This section looks for a crystal among 11 crystals that contain yttrium whose band gap is 3.69 eV, within 0.10 eV. Candidates are calculated one after another with LDA in GPAW. The geometries come from an earlier relaxation with PBEsol. Below, each candidate is shown with its mean atomic mass, which is available in advance.

| candidate | structure | mean atomic mass (u) |
|---|---|---|
| LiYO2 | I4_1/amd | 32 |
| NaYNi4Si2 | P-6m2 | 50 |
| Y2In3Cd3 | P-6m2 | 107 |
| Y2HfNb | Pmm2 | 112 |
| YScO3 | C2/m | 36 |
| YScTa2O8 | P1 | 52 |
| Cs2YAsSe | P-6m2 | 102 |
| YTaO4 | P-4m2 | 56 |
| LaYGa2O6 | I-42m | 46 |
| YCo2Ir3 | Cmmm | 131 |
| YAl2GaN4 | P-42m | 34 |

Within crystals that contain yttrium, earlier results point to a smaller band gap for those with a higher mean atomic mass, in most cases. This serves as a guide in the search.

For LiYO2, the first candidate, the result is 4.33 eV. Since the value is above the target, a candidate with a higher mean atomic mass is chosen: LaYGa2O6, at 46 u. Its result is 3.66 eV. The search ends here, since this crystal meets the target of 3.69 eV.